Selection of a crystal by minimum direct gap among crystals of space group P-6m2

Which of 8 crystals of space group P-6m2 has a minimum direct gap of 1.933 eV within 0.200 eV? Candidates are calculated one after the other with G0W0@PBEsol in VASP 6.6.1. All calculations used geometries relaxed beforehand with PBEsol. Known values of the mean atomic mass for all candidates are given in the following table.

\begin{tabular}{lr}
\hline
candidate & mean atomic mass (u) \\
\hline
KZnAs & 60 \\
Na2Be3S4 & 22 \\
GaInBi2O6 & 70 \\
Y2ScAlO6 & 35 \\
Sc2AlGaO6 & 28 \\
CaLiAs & 41 \\
SrLiAs & 56 \\
BaLiAs & 73 \\
\hline
\end{tabular}

Earlier results for crystals of space group P-6m2 show that those with a higher mean atomic mass mostly have a smaller minimum direct gap. This guides the choice of candidates. The search starts with KZnAs, which gives 1.094 eV. The result falls short of the target. The next candidate has a lower mean atomic mass: SrLiAs (56 u), which gives 1.499 eV. Too low. Moving to a lower mean atomic mass, the next run is CaLiAs (mean atomic mass 41 u), with a result of 1.895 eV. With this result the target of 1.933 eV is met. This is the crystal sought.